Exercise: adjusting the biaxial strain in the (001) plane to set the density of states near the Fermi level of FeNi3Pt2 (P4/mmm)

At what biaxial strain in the (001) plane does the density of states near the Fermi level of FeNi3Pt2 (P4/mmm) reach 1.208 states/eV per atom, to within 0.006 states/eV per atom? We answer this with calculations using PBEsol in Quantum ESPRESSO 7.5. The runs are restricted to -2, -1, 0, +1 and +2 %, and no other settings can be used.

We start at 0 %, which gives 1.258 states/eV per atom.
This is too high. With only one run it is not clear which way to go, so a second run is made at -2 %. It gives 1.210 states/eV per atom.
The target of 1.208 states/eV per atom is met within the tolerance, and the search ends here.